### Screening crystals that contain titanium for a target formation energy

Among 13 crystals that contain titanium, the search looks for one with a formation energy of -1.80 eV/atom, within 0.10 eV/atom. Each candidate is calculated separately with PBEsol in VASP 6.6.1.

Earlier calculations give the mean nearest-neighbour distance of each candidate, listed below.

| candidate | structure | mean nearest-neighbour distance (Å) |
|---|---|---|
| TiMoSi3Ge | C2 | 2.5219 |
| TiNbMoN3 | P3m1 | 2.1264 |
| Ti3Co3Si2Ge | P-62m | 2.3936 |
| Ti2VCrC4 | C2/m | 2.0697 |
| HfTi2TaN4 | I-4m2 | 2.1431 |
| Ti2TaC2N | P-3m1 | 2.1497 |
| HfTi4CN4 | R3m | 2.1342 |
| TiCo2W | P4/mmm | 2.5616 |
| Ti4Au3Ir | P4/mmm | 2.7208 |
| Ti3MoN2 | Imm2 | 2.0106 |
| ZrTi3H8 | I4/mmm | 1.9195 |
| BaCaTiO4 | I4mm | 2.1193 |
| TiNbO4 | Pmn2_1 | 1.9713 |

Among crystals that contain titanium, a larger mean nearest-neighbour distance mostly goes with a higher formation energy, according to earlier results. This guides the choice of candidates. The first run, for TiMoSi3Ge, yields a formation energy of -0.53 eV/atom. With the value too high, HfTi2TaN4 follows, with a smaller mean nearest-neighbour distance of 2.1431 Å. It yields -1.75 eV/atom. The result is close enough to the target, and the search stops at this crystal.